The pressure is sought at which AgHF2 (R-3m) has a band gap of 3.350 eV within 0.020 eV. Each run is a G0W0@PBE calculation in VASP. Before these calculations, each structure was relaxed with PBEsol. The choice of setting is restricted to 0, 4, 8 and 12 GPa.

The first run, at 0 GPa, gives 4.593 eV.
The first run used an extreme setting and gave a value that is too high, which leaves settings on one side only. The next is 4 GPa, giving 3.561 eV.
Moving further in the same direction, a run at 8 GPa gives 3.405 eV.
The last step went the right way but not far enough, so the next run is at 12 GPa, further on. It gives 3.359 eV.
The target 3.350 eV is met within the tolerance, which ends the search after four runs.